We look for the biaxial strain in its plane that brings the minimum optical phonon frequency of Sb2Te2S (single layer) to 10.94 cm⁻¹, to within 1.00 cm⁻¹, with SevenNet-l3i5 calculations run in SevenNet 0.13.0. Only 0, +0.75, +1.5 and +2.25 % are available as settings for the runs.

We start at 0 % and obtain 35.54 cm⁻¹. The first run used an end setting of the range and its result was too high, so only settings on one side remain. The next is +1.5 %, which gives 24.13 cm⁻¹. Right direction, too small a step. The next run is further on, at +2.25 %, and gives 11.12 cm⁻¹. That meets the target 10.94 cm⁻¹ within the tolerance. Search complete after three runs.